## Hf3TaSe2S6 (single layer): reaching a target density of states near the Fermi level by varying the biaxial strain in its plane

For Hf3TaSe2S6 (single layer), the task is to find the biaxial strain in its plane at which the density of states near the Fermi level comes to 0.300 states/eV per atom, give or take 0.008 states/eV per atom. The runs were done with PBE in CP2K. Keep in mind that we can only run the calculations at 0, +1.5, +3 and +6 %, so the answer has to be one of those settings.

A first run at +6 % gives 0.460 states/eV per atom. Starting at an extreme setting has a useful consequence here: the value was too high, so every remaining candidate lies on the same side. The next run used +1.5 % and returned 0.333 states/eV per atom.

A straight line through the last two runs reaches the target at about +0.3 %. The nearest setting available is 0 %, which gives 0.305 states/eV per atom. That is close enough to 0.300 states/eV per atom, so no further runs were needed.